Tuning the lattice parameter b of Ge4Se3S (Pmm2) by pressure

Calculations with rev-vdW-DF2, done in VASP, are used to find the pressure at which the lattice parameter b of Ge4Se3S (Pmm2) comes to 3.86 Å, within a tolerance of 0.01 Å. For reference, the available settings are 0, 1.5, 3, 4.5 and 6 GPa, and no others.

A first run is made at 0 GPa. The result is 4.02 Å. The current value is too high. From physics, pressure usually shortens the lattice parameters, so the search steps to 1.5 GPa. This gives 3.98 Å. A linear estimate based on the two most recent runs points to about 6.0 GPa. Running at the nearest setting, 6 GPa, gives 3.86 Å. With this, the target of 3.86 Å is reached within the tolerance, and no further runs are needed.

For reference, the runs above are collected below in the order they were made.

| pressure (GPa) | b (Å) |
|---|---|
| 0 | 4.02 |
| 1.5 | 3.98 |
| 6 | 3.86 |